We search for the pressure that brings the lattice parameter b of Ga4Sb3As (Cm) to 4.295 Å ± 0.003 Å, using MACE-MPA-0 in MACE 0.3.16. Only 0, 0.5, 1, 1.5 and 2 GPa can be used as settings for the runs.

Starting from 0 GPa gives 4.310 Å. The current value is too high. It is known that pressure usually shortens the lattice parameters. Accordingly, 0.5 GPa comes next and yields 4.295 Å. With the result this close to 4.295 Å, within the tolerance, no further runs are needed. The search took two runs.